A crystal with a prescribed minimum direct gap from among crystals that contain strontium

Among 14 crystals that contain strontium, I looked for one with a minimum direct gap of 3.5 eV within 0.1 eV, calculating the minimum direct gap with PBE in VASP for one candidate at a time.

The formation energy of every candidate is known from earlier calculations and is given in the following table.

```
candidate     structure  formation energy (eV/atom)
BaSrCl2F2          R-3m                     -3.0257
Cs2Sr2Br3Cl3      P-4m2                     -2.2045
BaSrO2           P4/mmm                     -2.5566
Sr2H3I            P-3m1                     -0.8819
SrPbO3             Imma                     -1.7197
Sr3ZnPtO6          R-3c                     -2.0256
SrLi3ScTe4        P-43m                     -0.9902
SrTiSnPbO6        F-43m                     -2.2532
SrLiSbS3         P2_1/c                     -1.1791
SrZrTiPbO6          I-4                     -2.8121
Sr3PbF8           Pm-3m                     -3.5550
SrLuCuS3           Cmcm                     -1.6613
Sr2ZrHfO6          P4mm                     -3.3257
BaSrZr2O6          Cmcm                     -3.3098
```

Within crystals that contain strontium, earlier calculations show that the minimum direct gap mostly moves against the formation energy, such that a higher formation energy means a smaller minimum direct gap. The search followed this trend.

I started the search with BaSrO2, whose minimum direct gap came out as 2.3 eV.

With the result too low, I selected Sr2ZrHfO6, which has a lower formation energy of -3.3257 eV/atom. It yielded 3.8 eV.

A straight line through the last two results puts the target at a formation energy of about -3.1719 eV/atom. Of the remaining candidates, BaSrZr2O6 comes closest, at -3.3098 eV/atom, and it gave 3.4 eV.

With this result inside the tolerance, I identified this crystal as the one sought.